This section locates the pressure at which the calculated density of Zr2Hf3N5 (R-3m) equals 11.617 g/cm³, within 0.020 g/cm³. All runs use r2SCAN in VASP 6.6.1. Calculations are available only at 0, 4, 8 and 12 GPa.

The search begins at 0 GPa, with a result of 11.152 g/cm³. 4 GPa is chosen next because the value is too low and pressure raises the density. This run gives 11.311 g/cm³.

From a straight line through the last two runs, the target lies near 11.7 GPa. Running at the nearest setting, 12 GPa, yields 11.608 g/cm³. This value falls inside the tolerance, which concludes the search.